We looked for the biaxial strain in the (0001) plane at which the in-plane stress of WS2 (P6_3/mmc) comes to 5.364 GPa, give or take 0.600 GPa. All runs were done with PBE+D3(BJ) in VASP 6.6.1. Keep in mind that results exist only at -2, -1, +1 and +2 %.

A first calculation at −2 % comes out at −6.551 GPa. The value so far is too low. Since more stretching needs more tensile stress, the next setting to try is −1 %, which gives −3.151 GPa. That moved toward the target but fell short, so we continue to +1 % and get 2.922 GPa. A straight line through the last two runs reaches the target at about +1.8 %. The nearest available setting is +2 %, which gives 5.634 GPa. That result is within the tolerance, which ends the search.